Target: a volume per atom of 19.43 Å³ for Li4Mg2SnPb (R-3m), within 0.05 Å³. Setting to vary: strain along [0001] under uniaxial stress. Each value is calculated with PBE in VASP. Only -3, -1.5, 0, +1.5 and +3 % can be used as settings.

The search begins at 0 %, where the value is 19.19 Å³. The value so far is too low. Since stretching a crystal usually gives it more volume, the next setting is +3 %. It gives 19.71 Å³. A straight line through the last two runs reaches the target at about +1.4 %. The nearest available setting is +1.5 %. It gives 19.45 Å³. That is close enough to 19.43 Å³. We stop here.

All runs so far are collected in the table below, in order.

<table>
<tr><th>strain (%)</th><th>volume per atom (Å³)</th></tr>
<tr><td>0</td><td>19.19</td></tr>
<tr><td>3</td><td>19.71</td></tr>
<tr><td>1.5</td><td>19.45</td></tr>
</table>